Tuning the change in volume per atom of YAlInN3 (I4mm) by pressure

Calculations with PET-OMAD-S, done in UPET, are used to find the pressure at which the change in volume per atom of YAlInN3 (I4mm) comes to -5.115 %, within a tolerance of 0.200 %. For reference, the available settings are 2.5, 5, 7.5 and 10 GPa, and no others.

Starting at 5 GPa, the calculation gives -2.733 %. This is too high. One run does not show which way to go, so a second run is made at 10 GPa. It gives -5.135 %. This falls within the tolerance, so the search is complete.